The target is an electron affinity of 2.31 eV for SiC (wurtzite), within 0.03 eV, and the setting to be found is the thickness of a hydrogen-capped film with (10-10) faces. All runs use PBE in GPAW 26.7.0. The available settings are limited to 5.4, 8, 10.7 and 13.4 Å, and no runs are possible between or beyond them.

Starting at 8 Å, the calculation gives 2.00 eV. The value is too low, and a single run does not indicate the direction. A second run at 10.7 Å therefore follows, and it gives 2.19 eV. The value approached the target without reaching it, so the next run moves on to 13.4 Å. It gives 2.31 eV. That is within the accepted range of the target, so the search finishes here.

For reference, all runs are collected in the following table in the order they were made.

| thickness (Å) | electron affinity (eV) |
|---|---|
| 8 | 2.00 |
| 10.7 | 2.19 |
| 13.4 | 2.31 |